We want the density of Si4Ge5Pb2C (P3m1) to be 6.087 g/cm³, within 0.030 g/cm³. The question is which pressure gives this. Calculations with r2SCAN+rVV10 in the unnamed plane-wave code answer it. The runs can be done at 0, 1.5, 3, 4.5 and 6 GPa. No other settings are possible.

We start at 0 GPa. The result is 5.785 g/cm³.
We have a value that is too low. It is known that pressure raises the density. This points to 3 GPa as the next setting. That run gives 6.094 g/cm³.
This is within the tolerance, so the search ends.
Between the runs, interpolation puts the exact value of 6.087 g/cm³ at about 2.93 GPa.